## Finding a crystal with a chosen band gap among crystals that contain titanium

This section records a search among 11 crystals that contain titanium for one with a band gap of 3.0 eV, with a tolerance of 0.1 eV. Candidates are calculated one after another with LDA+U using SIESTA. Each structure had first been relaxed with PBE. Known values of mean atomic mass for the candidates are as follows.

| candidate | structure | mean atomic mass (u) |
|---|---|---|
| PbTiO3 | I4/mcm | 60.61 |
| TiSi2O6 | C222 | 22.23 |
| MgTi2ZnO6 | R3 | 28.14 |
| HfTiO4 | I-4m2 | 48.39 |
| ZrTi3O8 | P1 | 30.23 |
| PbTiO3 | P4mm | 60.61 |
| TiO2 | Pbcn | 26.62 |
| Ca2TiSnO6 | I4/m | 34.27 |
| HfTi2GeO8 | P2/m | 39.57 |
| Sr2HfTiO6 | I4/m | 49.76 |
| K2TiWO6 | R3m | 40.59 |

Earlier results for crystals that contain titanium show that those with a higher mean atomic mass mostly have a smaller band gap. This trend, which holds for crystals that contain titanium, guides the choice of candidates.

Beginning with HfTiO4, the result is 2.5 eV. The result is below the target, which points to a crystal with a lower mean atomic mass. K2TiWO6, whose mean atomic mass is 40.59 u, gives 2.1 eV. With K2TiWO6 the result moves the wrong way, so the mean atomic mass is only a rough guide. The search continues from here. Since the result falls short of the target, TiSi2O6 is chosen next for its lower mean atomic mass of 22.23 u. Its value is 4.3 eV. A linear estimate from the last two results places the target at a mean atomic mass of about 33.08 u. The nearest remaining candidate is Ca2TiSnO6, at 34.27 u, which yields 3.0 eV. This is the crystal sought, as its value is close enough to 3.0 eV.